Which biaxial strain in the (0001) plane gives WMo7N8 (P3m1) a density of 10.05 g/cm³, within 0.01 g/cm³? Runs with PBEsol in the unnamed code are used to find it. Runs are available only at -0.5, 0, +0.5 and +1 %.

At 0 %, the first run gives 10.20 g/cm³. The last result was too high. The next setting was chosen on the side indicated by a known effect. That effect is that stretching a crystal usually lowers its density. With +1 %, the value is 10.06 g/cm³. No further runs are needed. The tolerance is met.